Finding the biaxial strain in the (11-20) plane that gives Mg2Ni (P6_222) the wanted strain normal to the plane

Target: a strain normal to the plane of -0.3 % for Mg2Ni (P6_222), within 0.1 %, to be reached by adjusting the biaxial strain in the (11-20) plane. Runs use PBEsol in VASP 6.6.1. Possible settings: -1, -0.5, +0.5 and +1 % only.

Run one is at +1 % and gives -0.6 %. A crystal that is stretched in a plane usually gets thinner across it. With the current value too low, that points to +0.5 %, which gives -0.3 %. Target reached within the tolerance after two runs, so no further runs are needed.